Here the task is to find, among 15 films that contain indium, a crystal with a surface energy of 1.226 J/m², within 0.040 J/m². The surface energy is calculated in VASP 6.6.1 with PBE, candidate by candidate. The mean nearest-neighbour distance of every candidate is known from previous calculations and is collected in the following table.

| candidate | crystal structure | film | mean nearest-neighbour distance (Å) |
|---|---|---|---|
| In5Sb2As2P(11-20) | R3m | 6.7 Å | 2.699 |
| Ga3In2As5(11-20) | R3m | 8.4 Å | 2.513 |
| InAgS2(110) | I-42d | 4.2 Å | 2.436 |
| Al2GaInN4(100) | I-4 | 4.6 Å | 1.837 |
| ScInO3(11-20) | R3c | 8.2 Å | 2.063 |
| AlGaIn2As4(010) | Cm | 6.3 Å | 2.529 |
| Al4InSb5(11-20) | R3m | 4.5 Å | 2.666 |
| In4CoAu(11-20) | R-3m | 4.5 Å | 2.657 |
| InBPN(11-20) | R3m | 5.1 Å | 1.753 |
| Al5In(010) | C2/m | 13.6 Å | 2.873 |
| GaIn4Sb3As2(11-20) | R3m | 6.8 Å | 2.705 |
| AlIn2N3(100) | Cmc2_1 | 15.4 Å | 1.987 |
| Sc2AlIn2N5(010) | Imm2 | 9.1 Å | 2.179 |
| GaInP2(11-20) | P3m1 | 4.0 Å | 2.365 |
| InNi2Sn(110) | Heusler | 9.0 Å | 2.674 |

The choice of candidates rests on earlier results for films that contain indium: in these, a larger mean nearest-neighbour distance usually comes with a lower surface energy.

1. For In5Sb2As2P(11-20), the first candidate, the calculated surface energy is 0.411 J/m².
2. The result is too low. The next candidate therefore has a smaller mean nearest-neighbour distance: Sc2AlIn2N5(010), at 2.179 Å, which gives 0.855 J/m².
3. The value falls short of the target, so the search moves to a smaller mean nearest-neighbour distance, taking AlIn2N3(100) (1.987 Å). Its result is 1.424 J/m².
4. By a linear estimate, a mean nearest-neighbour distance of about 2.054 Å should meet the target. Among the remaining crystals, ScInO3(11-20) lies nearest with 2.063 Å. Its result is 1.240 J/m².

With this result the search is complete after four runs, and this crystal is the one sought.